## Finding the pressure that gives NaYZr2O6 (Amm2) a target lattice parameter a

At which pressure does the lattice parameter a of NaYZr2O6 (Amm2) come to 8.2199 Å, within 0.0080 Å? Calculations with PBE in the unnamed plane-wave code answer the question. For this question, the data set offers runs at 0, 1.5, 3 and 6 GPa and nowhere else.

At 0 GPa, the first calculation yields 8.2831 Å. The value so far is too high. Since pressure usually shortens the lattice parameters, the search moves to 3 GPa, which gives 8.2424 Å.

From a linear estimate through the last two points, the target lies near 4.7 GPa. We take 6 GPa, the nearest setting, and get 8.2027 Å. No setting meets the target. The results at 3 GPa and 6 GPa, two neighbouring settings, bracket 8.2199 Å, but neither lies within the tolerance. The closest is 6 GPa, with 8.2027 Å, and a straight line between the two results reaches the target at about 4.7 GPa.